Question: at which biaxial strain in the (0001) plane does the strain normal to the plane of AlGaInP3 (P3m1) reach −0.566 %, within 0.100 %? Answered with PBEsol calculations in Quantum ESPRESSO 7.5. Calculations can be done at -2, -1, +1 and +2 % only.

Initial setting −2 % gives 1.108 %. Current value: too high. It is known that a crystal that is stretched in a plane usually gets thinner across it. This points to +1 % as the next setting, and it gives −0.526 %. That is near enough to −0.566 %, so the search ends after two runs.